What volume per atom brings the pressure of In (fcc) to -0.1 GPa, within 0.5 GPa? This was settled by calculations with LDA, using the unnamed plane-wave code. Runs can only be carried out at the following settings: 22.601, 23.583, 24.638, 26.686 and 27.497 Å³.

A value of 5.4 GPa was obtained from the first run, at 22.601 Å³.

So far the value is too high. The next setting, 24.638 Å³, was picked on the side indicated by the fact that a smaller volume means a higher pressure, and it gave 0.0 GPa. With this result the target of -0.1 GPa is reached within the tolerance, and the search was ended after two runs.